## A density target and a screen of crystals of space group Pmmn

To find a crystal among 12 crystals of space group Pmmn with a density of 4.256 g/cm³ (within 0.200 g/cm³), I calculated candidates one at a time using MACE-MPA-0+D3(BJ) in MACE. The table lists the known mean atomic mass for each candidate.

```
candidate  mean atomic mass (u)
NaCoO2                     28.5
Nb2O5                      38.0
Cs3AuGe4                  110.8
ZrNCl                      46.9
V2O5                       26.0
ZrIN                       77.4
AlHO2                      15.0
AlClO                      26.1
WMoSe4                     99.3
ZrBrN                      61.7
Ta2O5                      63.1
ZrHfO4                     55.6
```

Earlier results for crystals of space group Pmmn show that those with a higher mean atomic mass mostly have a higher density, which helps guide the choice.

For ZrHfO4, the first candidate, the calculation gives 8.176 g/cm³. To bring the value down, AlHO2 is next, as its mean atomic mass is lower (15.0 u). The result is 2.953 g/cm³. The last two results, joined by a straight line, reach the target at a mean atomic mass of about 25.1 u. So next is V2O5, with 26.0 u, giving 3.298 g/cm³. The value falls short, so the choice falls on Nb2O5, which has a higher mean atomic mass of 38.0 u. It gives 4.352 g/cm³. It falls within the tolerance, so the crystal has been found.